### Screening the mean nearest-neighbour distance of crystals of four elements

The question is which of 11 crystals of four elements has a mean nearest-neighbour distance of 2.6393 Å, within 0.0300 Å. The mean nearest-neighbour distance is calculated with PET-MAD-S 1.6 in UPET 0.3.1, one candidate at a time.

The table gives the known mean atomic mass of every candidate.

| candidate | mean atomic mass (u) |
|---|---|
| MgIn4CuS8 (F-43m) | 57.40 |
| Zn3Hg5Se4S4 (Cm) | 102.70 |
| ZrHfTi2O8 (C222) | 41.12 |
| ZrTi2TaSi4 (Cmmm) | 60.03 |
| AlGa2AsN4 (Pm) | 37.17 |
| CuAuSnBi (P3m1) | 147.05 |
| Zr2TaNbN4 (Pmm2) | 64.04 |
| Al4GeSb2Se (I-42m) | 62.88 |
| ZrZnTl2S4 (C2/m) | 86.70 |
| Mg3ZnHg2Te6 (P3m1) | 108.76 |
| Al4GaSb3As2 (Cm) | 69.28 |

Earlier results show a trend among crystals of four elements: the mean atomic mass and the mean nearest-neighbour distance mostly rise together, so a higher mean atomic mass points to a larger mean nearest-neighbour distance. The candidates are chosen accordingly.

Calculation starts with CuAuSnBi, whose mean nearest-neighbour distance comes out at 2.7021 Å. With the result above the target, the search moves to a lower mean atomic mass and takes Mg3ZnHg2Te6 (108.76 u), which gives 2.7727 Å. Mg3ZnHg2Te6 does not follow the rule of thumb, since its result lies further from the target. Factors besides the mean atomic mass play a part, and the search continues. With the result above the target, the search moves to a lower mean atomic mass and takes ZrZnTl2S4 (86.70 u), which gives 2.6510 Å. This is the crystal sought, and the search ends.